For SrTiO3 (I4/mcm), the biaxial strain in the (110) plane is sought at which the volume per atom equals 12.104 Å³ within a tolerance of 0.020 Å³. The calculations use r2SCAN in VASP. At settings other than -0.75, 0, +0.75 and +1.5 %, no runs could be done.

Starting at −0.75 %, one obtains 11.855 Å³. The current result is too low, and stretching a crystal usually gives it more volume. This fixes the side on which the next setting is chosen. At +0.75 % the calculation gives 12.101 Å³. This lies within the tolerance, and the search ends after two runs.